In this exercise, the density of states near the Fermi level of 8 crystals of space group Fm-3m is calculated one at a time with PW91 in GPAW 26.7.0 until one comes within 0.010 states/eV per atom of 0.323 states/eV per atom. Before these calculations, the structures had been relaxed with another method, PBEsol. Known in advance is the mean atomic mass of each candidate, as listed here:

| candidate | mean atomic mass (u) |
|---|---|
| BaSrTa2O6 | 68.3 |
| Ba2CoWO6 | 61.3 |
| Ba2FeWO6 | 61.0 |
| Rb2HgMoF6 | 58.1 |
| AlRuBi2O6 | 64.2 |
| La2MnNiS6 | 58.4 |
| Cs2CuF6 | 49.3 |
| Ba2CuWO6 | 61.8 |

Among crystals of space group Fm-3m, earlier results show that a higher mean atomic mass mostly goes with a lower density of states near the Fermi level. We use this to choose the next candidate.

1. The first candidate is Ba2FeWO6, with a density of states near the Fermi level of 0.224 states/eV per atom.
2. Since the result is too low, we pick a crystal with a lower mean atomic mass, namely Rb2HgMoF6 (58.1 u), and get 0.764 states/eV per atom.
3. Since the result is too high, we pick a crystal with a higher mean atomic mass, namely La2MnNiS6 (58.4 u), and get 0.317 states/eV per atom.

That is within the tolerance, so this crystal is the answer, found after three runs.